Finding a crystal with a given maximum zone-centre phonon frequency without LO shift among crystals that contain sulfur

Here the question is which of 13 crystals that contain sulfur reaches a maximum zone-centre phonon frequency without LO shift of 335 cm⁻¹ within 10 cm⁻¹, answered by calculating one candidate at a time with PBEsol in VASP. The table that follows gives the mean atomic mass of each candidate, known in advance.

\begin{tabular}{lrr}
\hline
candidate & structure & mean atomic mass (u) \\
\hline
Be3CdSeS3 & P3m1 & 39.32 \\
Na3LiS4 & P-6m2 & 25.52 \\
LaYAl2S6 & R32 & 47.41 \\
AlGaS5 & I-4 & 36.71 \\
HfSO & P2\_13 & 75.52 \\
Li2AuAsS4 & P-42m & 51.75 \\
Ga2TeS & R-3m & 74.78 \\
Mg4CdSe2S3 & R3m & 46.38 \\
CsYS2 & R-3m & 71.48 \\
LuTlS2 & R-3m & 110.87 \\
Zn3CdHgS5 & R3m & 66.94 \\
CdHgS2 & P-4m2 & 94.28 \\
YAgSO & Pmm2 & 61.21 \\
\hline
\end{tabular}

For crystals that contain sulfur, earlier results indicate that the maximum zone-centre phonon frequency without LO shift is mostly lower where the mean atomic mass is higher. This relation was used to choose candidates.

1. The search opens with AlGaS5, whose maximum zone-centre phonon frequency without LO shift comes out at 467 cm⁻¹.
2. Too high. A crystal with a higher mean atomic mass is chosen, Zn3CdHgS5 (66.94 u), and gives 334 cm⁻¹.

This matches 335 cm⁻¹ within the tolerance, and the search ends with this crystal.